## Mean nearest-neighbour distance of LiMg (WC type) as a function of biaxial strain in the (10-10) plane

We search for the biaxial strain in the (10-10) plane that brings the mean nearest-neighbour distance of LiMg (WC type) to 3.046 Å within 0.003 Å, using CHGNet 0.3.0 in the chgnet package. We can run calculations only at -1.5, -0.75, 0, +0.75 and +1.5 %.

The first run, at +0.75 %, gives 3.078 Å. The current result is too high, and stretching a crystal usually moves its atoms apart. The search therefore tries 0 % next and obtains 3.066 Å.

From the last two runs, a linear estimate gives about −1.25 %. The closest setting is −1.5 %, and it gives 3.026 Å. A linear estimate from the last two results points to roughly −0.75 %, so the next run goes to −0.75 %, the closest available setting, and returns 3.047 Å. The result lies within the tolerance, which ends the search after four runs.

The following table collects all runs from this study in the order they were carried out.

```
strain (%),mean nearest-neighbour distance (Å)
0.75,3.078
0,3.066
-1.5,3.026
-0.75,3.047
```